Which of 11 films with (11-20) faces has an electron affinity of 2.6 eV, within 0.1 eV? We calculate the electron affinity one candidate at a time with SCAN in VASP. All crystals entered the calculations in structures previously relaxed with PBEsol.

Known values of the band gap, from earlier calculations, are as follows:

| candidate | crystal structure | film | band gap (eV) |
|---|---|---|---|
| BeO(11-20) | wurtzite | 5.4 Å | 6.6 |
| GeTe(11-20) | R3m | 6.2 Å | 0.5 |
| Mg2AsCl(11-20) | R3m | 6.5 Å | 1.0 |
| Ga2CuAgO4(11-20) | P-6m2 | 4.5 Å | 0.6 |
| Al2SbP(11-20) | R3m | 8.2 Å | 1.1 |
| Sc3AlN4(11-20) | R-3m | 7.8 Å | 0.5 |
| Al2SbAs(11-20) | R3m | 10.5 Å | 0.7 |
| AlGaInSb3(11-20) | P3m1 | 4.4 Å | 1.3 |
| AlN(11-20) | wurtzite | 9.4 Å | 3.5 |
| Pb2SeS(11-20) | P3m1 | 5.0 Å | 1.9 |
| GaInAs2(11-20) | R3m | 8.3 Å | 1.2 |

In earlier results for films with (11-20) faces, the band gap and the electron affinity mostly moved in opposite directions, with a larger band gap matching a smaller electron affinity. This informs which candidate comes next.

Starting with Mg2AsCl(11-20), we obtain 3.8 eV. The result exceeds the target. We move to a larger band gap and take AlN(11-20) (3.5 eV), which yields 2.6 eV. That meets the target of 2.6 eV within the tolerance. The search ends here, after two runs.